Which biaxial strain in the (11-20) plane gives SiGe3 (R3m) a strain normal to the plane of -1.16 %? The tolerance is 0.20 %. Runs with SevenNet-0 in SevenNet 0.13.0 settle this. Only the settings -2.4, -1.2, +1.2 and +2.4 % are available for runs.

The first run, at -2.4 %, gives 2.34 %. The value so far is too high. It is known that a crystal that is stretched in a plane usually gets thinner across it. The next setting is chosen on the side this points to. That setting is -1.2 %. It gives 1.16 %. A straight line through the two latest points reaches the target at roughly +1.2 %. The setting +1.2 % comes closest. The run there gives -1.14 %. With -1.14 %, the run at +1.2 % lies within the tolerance. The search is complete after three runs.